### Tuning the density of states near the Fermi level of Mg (hcp) through the share of Mg replaced by Zn

To find the share of Mg replaced by Zn at which Mg (hcp) attains a density of states near the Fermi level of 0.26 states/eV per atom, within 0.01 states/eV per atom, we performed a series of r2SCAN calculations with the unnamed plane-wave code. Since runs are possible only at 0, 50, 75 and 100 %, the answer is restricted to these values.

At 0 %, the initial run gives 0.34 states/eV per atom. With the first run at the edge of the range giving too high a value, the search could continue in one direction only, and the run at 50 % then gave 0.26 states/eV per atom. This is close enough to the target of 0.26 states/eV per atom to fall within the tolerance, which ended the search.